At which pressure does the Fermi velocity of HgPbSe2 (R-3m) reach 4.706 ×10⁵ m/s, within 0.040 ×10⁵ m/s? Calculations with PBE in VASP 6.6.1 answer this. Values are available at 0, 1.5, 3 and 6 GPa. Other settings have no entries.

We start at 0 GPa. This gives 4.483 ×10⁵ m/s. The first run used a setting at one end of the range. Its result was too low. Only settings on one side are left. The next run uses 3 GPa and gives 4.881 ×10⁵ m/s. A linear estimate from the last two runs gives about 1.7 GPa. We run at the nearest setting, 1.5 GPa, and get 4.685 ×10⁵ m/s. This is within the tolerance. The search ends here.